Here we search 12 titanium vacancies for a defect formation energy of 6.7 eV, to within 0.5 eV. Each candidate is calculated in turn with MACE-MPA-0, using MACE. Earlier calculations already give the outward shift of the neighbours of each candidate:

```
candidate   crystal structure                                                                  defect  mean outward shift of neighbours (Å)
TiIrSi2                P2_1/m                                            Ti vacancy, cell of 31 atoms                                -0.129
SrTiO3       cubic perovskite                                            Ti vacancy, cell of 34 atoms                                 0.105
Hf3Ti3C2N4                 Cm                      Ti vacancy (next to 3 C and 3 N), cell of 35 atoms                                 0.108
HfTi2GeO8                Pmmm                              Ti vacancy (site 2 of 2), cell of 35 atoms                                 0.157
TiZn                CsCl type                                            Ti vacancy, cell of 31 atoms                                -0.190
ZrHfTi2N4               I-4m2                              Ti vacancy (site 2 of 2), cell of 31 atoms                                 0.097
Sr2TiO4                  Immm  Ti vacancy, −0.75% biaxial strain in the (100) plane, cell of 34 atoms                                 0.080
Ti4Al2WC3                 R3m                              Ti vacancy (site 3 of 4), cell of 39 atoms                                 0.071
BaSrTi2O6                 R3m                              Ti vacancy (site 1 of 2), cell of 29 atoms                                 0.207
TiNbN2                  P-6m2                                            Ti vacancy, cell of 35 atoms                                 0.064
ZrTiSi2                Pmc2_1                                            Ti vacancy, cell of 31 atoms                                -0.018
SrCaTi2O6               I-42m                                            Ti vacancy, cell of 39 atoms                                 0.159
```

For titanium vacancies, earlier data suggest the outward shift of the neighbours and the defect formation energy mostly rise together: a larger outward shift of the neighbours usually means a higher defect formation energy. This steers the search. First up is the Ti vacancy in Ti4Al2WC3, which gives 4.5 eV. That is too low, so a crystal with a larger outward shift of the neighbours is next: the Ti vacancy in Hf3Ti3C2N4, whose outward shift of the neighbours is 0.108 Å. It gives 4.6 eV. Too low, so the next pick has a larger outward shift of the neighbours. That is the Ti vacancy in SrCaTi2O6, at 0.159 Å, and it comes out at 14.2 eV. The result is above the target. Moving to a smaller outward shift of the neighbours, we try the Ti vacancy in HfTi2GeO8 (0.157 Å), which gives 14.1 eV. The search ends without a match. Based on the results so far and the rule guiding the search, the wanted crystal should have an outward shift of the neighbours between 0.108 Å and 0.157 Å, but none of the untried candidates falls in that range. The closest result was the Ti vacancy in Hf3Ti3C2N4's, at 4.6 eV. This took four runs in total.